## Searching crystals of space group I4mm for a target maximum zone-centre phonon frequency without LO shift

One at a time, candidates from 13 crystals of space group I4mm are calculated with PET-OMat-S in UPET 0.3.1 until one shows a maximum zone-centre phonon frequency without LO shift of 336.3 cm⁻¹, within 20.0 cm⁻¹.

Previous calculations provide the mean nearest-neighbour distance for all candidates.

```
candidate   mean nearest-neighbour distance (Å)
CaZn3Ga                                  2.6778
InFeMo                                   2.6039
Fe2Co2Ni                                 2.4657
TiTaVC3                                  2.1042
TiTaNb5N7                                2.1760
NiRhRu                                   2.5967
SrCo2SeC                                 2.2544
NiCu2AuSn2                               2.5891
LuScAlN3                                 2.0857
W3MoO12                                  1.8693
Ti2Nb2VN5                                2.1153
Hf4Mo3C3N4                               2.1782
LaNi2GeSn                                2.5802
```

For crystals of space group I4mm, previous results indicate that the maximum zone-centre phonon frequency without LO shift is mostly lower where the mean nearest-neighbour distance is larger. The search uses this to select candidates. CaZn3Ga is taken first, with a result of 201.2 cm⁻¹. This is too low, so a crystal with a smaller mean nearest-neighbour distance comes next: NiCu2AuSn2, with a mean nearest-neighbour distance of 2.5891 Å. It gives 217.2 cm⁻¹. By a linear estimate, a mean nearest-neighbour distance of about 1.9288 Å should meet the target. Among the remaining crystals, W3MoO12 lies nearest with 1.8693 Å. Its result is 996.0 cm⁻¹. A linear estimate from the last two results places the target near a mean nearest-neighbour distance of 2.4790 Å. The closest remaining candidate is Fe2Co2Ni, at 2.4657 Å, which yields 292.5 cm⁻¹. Too low a result calls for a smaller mean nearest-neighbour distance. The choice falls on SrCo2SeC, whose mean nearest-neighbour distance is 2.2544 Å, and it gives 460.8 cm⁻¹. Across five runs, the search narrowed the mean nearest-neighbour distance of the wanted crystal to the interval from 2.2544 Å to 2.4657 Å, as the results and the guiding rule require. The candidate list holds no untried crystal in that interval, and the search ends without a result. The closest value obtained was that of Fe2Co2Ni, 292.5 cm⁻¹.